The target is an effective electron mass of 0.226 mₑ, within 0.010 mₑ, among 10 crystals that contain silicon. Each candidate is calculated in turn with LAK, using VASP. All structures were first relaxed with PBEsol. Below, the band gap of each candidate is given as found in earlier calculations.

```
candidate,band gap (eV)
HfSi3Ge2N8 (Pm),3.62
SiGe5N8 (I-4),2.97
LuYSi2O7 (C2),5.49
Si7Ge2Sn (R3m),0.57
Si3Ge2PbC6 (P31m),2.34
SiC (P6_3mc),2.79
SiGe2SnO8 (P2),3.25
Sc2TiSiO7 (Cm),4.78
SiGeSnPbO8 (P2),1.59
Si9Ge (Cm),1.13
```

Earlier results for crystals that contain silicon show that those with a larger band gap mostly have a larger effective electron mass. This guides the choice among the candidates.

The first candidate is SiGe5N8, with an effective electron mass of 0.265 mₑ. With the result too high, SiC is chosen for its smaller band gap of 2.79 eV. It returns 0.425 mₑ. With SiC, the result moves the wrong way, which shows that band gap alone does not decide the outcome. Since the result exceeds the target, Si3Ge2PbC6 follows, its band gap being smaller at 2.34 eV. The result is 0.452 mₑ. The rule of thumb fails for Si3Ge2PbC6, whose result moved away from the target. The search continues with this in mind, as band gap is not all that matters. Since the result exceeds the target, SiGeSnPbO8 follows, its band gap being smaller at 1.59 eV. The result is 0.222 mₑ. This crystal matches the target of 0.226 mₑ and is the one that was looked for. The search ends after four runs.